The question is which of 11 crystals of two elements has a band gap of 2.448 eV, within 0.300 eV. The band gap is calculated with PBE0@PBE in GPAW, one candidate at a time. The crystal structures had been relaxed with PBE before these calculations. The mean atomic mass is already known for every candidate, as listed below.

| candidate | structure | mean atomic mass (u) |
|---|---|---|
| Y2O3 | C2/m | 45.16 |
| Al2O3 | R-3 | 20.39 |
| NaGe | I4_1/acd | 47.81 |
| ZrO2 | P2_1/c | 41.07 |
| Si3Sn | Pmn2_1 | 50.74 |
| LaCl3 | P6_3/m | 61.31 |
| ZrO2 | P4_2/nmc | 41.07 |
| ZnO | wurtzite | 40.69 |
| CaF2 | fluorite | 26.02 |
| CdS | P6_3mc | 72.23 |
| GeO2 | rutile | 34.88 |

Among crystals of two elements, a higher mean atomic mass mostly goes with a smaller band gap, at least in earlier results. That is a useful guide here.

I began with LaCl3 and got a band gap of 7.299 eV. To bring the value down, CdS is next, as its mean atomic mass is higher (72.23 u). The result is 2.626 eV. This crystal matches 2.448 eV within tolerance, which ends the search.